Setting the mean nearest-neighbour distance of TaVH (Cm) through the biaxial strain in the (001) plane

At what biaxial strain in the (001) plane does the mean nearest-neighbour distance of TaVH (Cm) reach 1.8331 Å, to within 0.0007 Å? This is answered with a series of optB88-vdW calculations in VASP. The workflow supports runs at the following settings only: -3, -2, -1 and 0 %.

The search begins with a run at -3 %. The result is 1.8275 Å. At this point the result is too low. It is known that stretching a crystal usually moves its atoms apart, so the search moves to -1 %, obtaining 1.8387 Å.

Drawing a straight line through the two most recent points suggests about -2.0 %. The closest setting that can be used is -2 %, yielding 1.8326 Å. The result is close enough to 1.8331 Å, and the search stops here after three runs.